# Worked example: finding the biaxial strain in the (0001) plane at which Si3Ge (P3m1) reaches a chosen in-plane stress

The task: find the biaxial strain in the (0001) plane at which Si3Ge (P3m1) has an in-plane stress of 2.608 GPa, give or take 0.600 GPa. Each trial is a PBE calculation run in VASP 6.6.1. Only the settings -3, -1.5, +1.5 and +3 % are open to us, so we work with these.

We start at +3 %. The result is 5.476 GPa. The current value is too high, and more stretching needs more tensile stress. Both together point to +1.5 % as the next setting. Running it gives 2.921 GPa. That is close enough to the target of 2.608 GPa, and we can stop.